**Searching among films with (001) faces for a given ionisation energy**

The question was which of 10 films with (001) faces would reach an ionisation energy of 3.56 eV, to within 0.10 eV. To answer it, the ionisation energy was calculated for one candidate after another with PBE, using the unnamed plane-wave code.

For each candidate, the band gap was known from earlier calculations. The values were as follows.

```
candidate,crystal structure,film,band gap (eV)
CaBr2(001),–,"11 Å, Ca at the surface",4.20
MgO(001),rock salt,4.3 Å,3.30
Sc3Al2N5(001),–,"11 Å, Al at the surface",0.33
ZnSnO3(001),C2/m,7.6 Å,1.70
SrLiSbS3(001),P2_1/c,12.1 Å,1.84
ScN(001),rock salt,6.8 Å,0.18
LiBr(001),rock salt,13.8 Å,4.86
CO2(001),P4_12_12,12.7 Å,5.61
SnO2(001),rutile,9.7 Å,0.51
BaF2(001),Pnma,16.0 Å,5.86
```

Earlier results showed a trend for films with (001) faces: those with a larger band gap mostly had a higher ionisation energy. This guided which candidate was tried.

First, LiBr(001) was calculated, giving an ionisation energy of 6.63 eV.

This was too high, so a crystal with a smaller band gap was chosen next: SnO2(001), whose band gap was 0.51 eV. It gave 6.54 eV.

Because the result was too high, the search turned to a smaller band gap. ScN(001), with a band gap of 0.18 eV, gave 3.51 eV.

This identified the crystal that had been sought, so no more candidates were checked.